I searched 16 crystals that contain potassium for a maximum zone-centre phonon frequency without LO shift of 609 cm⁻¹, with a tolerance of 40 cm⁻¹, calculating one candidate at a time with SevenNet-l3i5 in SevenNet 0.13.0. Earlier calculations give the mean nearest-neighbour distance of each candidate, listed in the table below.

```
candidate          structure  mean nearest-neighbour distance (Å)
KYIrO4                  I4mm                                2.100
KCeRu2O6              P4/mmm                                2.121
KTlBr2                 P-3m1                                3.379
KTaO3       cubic perovskite                                2.155
KMg2BO3F2                R32                                1.780
K2OsBrCl5               I4mm                                2.638
Cs3K2AgSb2              R-3m                                3.396
KZnF3       cubic perovskite                                2.235
K2TaSbO6              P4/mmm                                2.174
KBe2BH2O3                R32                                1.577
KLaTi2O6               Fm-3m                                2.129
KLaTi2O6               I-42m                                2.104
KBiO3                   R-3c                                2.266
KNaNbVO6                Pmmm                                2.098
K5Br4Cl               I4/mmm                                3.282
KLiTa2O6                Cmmm                                2.141
```

For crystals that contain potassium, earlier results show that those with a larger mean nearest-neighbour distance mostly have a lower maximum zone-centre phonon frequency without LO shift, so I used that to guide the choice. The first run, on K2TaSbO6, gives 762 cm⁻¹. With the value too high, the next candidate is KBiO3, with a larger mean nearest-neighbour distance (2.266 Å). It yields 600 cm⁻¹. So KBiO3, at 600 cm⁻¹, meets the target of 609 cm⁻¹ after two runs.